Among 11 crystals that contain platinum, one with a minimum direct gap of 1.6 eV, within 0.1 eV, was sought. Each candidate was calculated in turn with LDA in GPAW 26.7.0. The formation energy of each candidate was known from earlier calculations and is listed below.

| candidate | formation energy (eV/atom) |
|---|---|
| ZrPtSi (half-Heusler) | -1.0731 |
| SrPtTeO6 (P312) | -1.7994 |
| K2PtS2 (Immm) | -1.0795 |
| PtS2 (P6_3mc) | -0.5319 |
| Li2PtH4 (I4/mmm) | -0.5242 |
| HfPtSi (half-Heusler) | -1.0388 |
| TiPtSi (half-Heusler) | -0.9778 |
| ZrPtGe (half-Heusler) | -1.0521 |
| TiPtSn (half-Heusler) | -0.8669 |
| PtSnS4 (P3m1) | -0.5194 |
| TiPtGe (half-Heusler) | -0.9018 |

Earlier results for crystals that contain platinum showed that those with a higher formation energy mostly had a smaller minimum direct gap. This guided the choice of candidates. First, ZrPtGe was calculated, giving 1.9 eV. Being too high, this pointed to a crystal with a higher formation energy. The choice was TiPtSn, with -0.8669 eV/atom, and it gave 1.6 eV. This crystal met the target of 1.6 eV and was therefore the one sought.